Finding the biaxial strain in the (001) plane that gives CaCu2O2 (I4_1/amd) the wanted volume per atom

Which biaxial strain in the (001) plane gives CaCu2O2 (I4_1/amd) a volume per atom of 12.95 Å³, within 0.03 Å³? Calculations with PET-OMat-S+D3(BJ) in UPET settle this. We pick the answer from -1, 0, +1 and +2 %, because those are the only settings we can run.

Starting at -1 %, we obtain 12.61 Å³.

So far the result is too low. We know that stretching a crystal usually gives it more volume, so the next run uses +1 % and gives 12.95 Å³. That is within the tolerance, so no further runs are needed.